Using PET-OMAD-S in UPET 0.3.1, we search 17 crystals of space group R-3m for one with an elastic constant C11 of 381.9 GPa, allowing a deviation of 20.0 GPa. Candidates are calculated one at a time.

The table below collects the mean nearest-neighbour distance of the candidates, taken from earlier calculations.

| candidate | mean nearest-neighbour distance (Å) |
|---|---|
| GaAgO2 | 2.018 |
| K3Cu3As2 | 2.737 |
| TlBiSe2 | 3.008 |
| NaYO2 | 2.337 |
| ZnPbTe2 | 2.948 |
| TaNbAs2 | 2.607 |
| YSc3Sb4 | 2.926 |
| Hf2W3N5 | 2.175 |
| ZrTi6N7 | 2.117 |
| GaAlSb2 | 2.843 |
| Ti4MoN5 | 2.099 |
| ZrTaGe2 | 2.628 |
| CaMgO2 | 2.217 |
| BaSiF6 | 1.842 |
| TiTaC2 | 2.177 |
| TiCu | 2.656 |
| MgCdSe2 | 2.759 |

Earlier results for crystals of space group R-3m show that those with a larger mean nearest-neighbour distance mostly have a lower elastic constant C11. We use this to guide the choice of the next candidate.

1. A first calculation for TaNbAs2 gives 212.6 GPa.
2. The value lies below the target. We therefore choose a crystal with a smaller mean nearest-neighbour distance, namely Hf2W3N5 (2.175 Å), which gives 372.3 GPa.

This result meets the tolerance, so this crystal is the one we wanted.